## Energy above the undeformed crystal of CdIn2Te4 (I-4) as a function of isotropic strain

Which isotropic strain brings the energy above the undeformed crystal of CdIn2Te4 (I-4) to 19 meV/atom? We accept results within 1 meV/atom. Each run is done with the unnamed plane-wave code at the PBEsol level. Runs can be done at +0.75, +1.5, +2.25 and +3 % and nowhere else. Any answer has to come from one of these settings.

At +1.5 %, the first calculation gives 5 meV/atom. The search stands at a value that is too low. It is known that the energy rises as the crystal is deformed further. Following that, the next setting is +2.25 %. It gives 11 meV/atom. The last change helped but did not reach the target. We go further, to +3 %, and get 19 meV/atom. This matches 19 meV/atom within the tolerance. No further runs are needed.